**A crystal with the target maximum atomic spin moment among crystals that contain indium**

I looked for a crystal among 13 crystals that contain indium with a maximum atomic spin moment of 4.4 μB, within 0.2 μB, calculating the maximum atomic spin moment for one candidate at a time with PBE+U in VASP 6.6.1.

The volume per atom of each candidate is known from earlier calculations and is listed below.

```
candidate     structure  volume per atom (Å³)
Mn2InAgO6          C2/c                 12.55
Eu3In7Ni2          Cmmm                 25.95
GaInCo3O6            Cm                 12.19
TiInFeO5            P-1                 11.55
CsIn2FeF10         Pmma                 15.67
InTlCo6O8          I4/m                 13.05
SrInCo4O7        Cmc2_1                 13.28
Sr2EuIn7           Cmcm                 30.16
Gd3InAu2Pt         Pnma                 23.92
In2Ni2O5           Cmcm                 13.23
Ca3CrInO6          R-3c                 12.68
VMnInO6          P4_2nm                 10.99
Eu2In16NiPt6       Cmmm                 22.70
```

I picked the next candidate using a trend seen in earlier results for crystals that contain indium, where those with a larger volume per atom mostly also have a larger maximum atomic spin moment.

Starting with Sr2EuIn7, I obtain 6.8 μB.

The value is above the target. Moving to a smaller volume per atom, I calculated Eu2In16NiPt6, whose volume per atom is 22.70 Å³, and found 6.7 μB.

Because this is too high, I picked SrInCo4O7 next, with a smaller volume per atom (13.28 Å³). The calculation yields 3.0 μB.

A linear estimate from the last two points gives a volume per atom of about 16.84 Å³, so I chose CsIn2FeF10, whose volume per atom of 15.67 Å³ is the nearest among the remaining candidates. This gives 4.4 μB.

With this result, the crystal meets the target value 4.4 μB, and no further candidates were needed.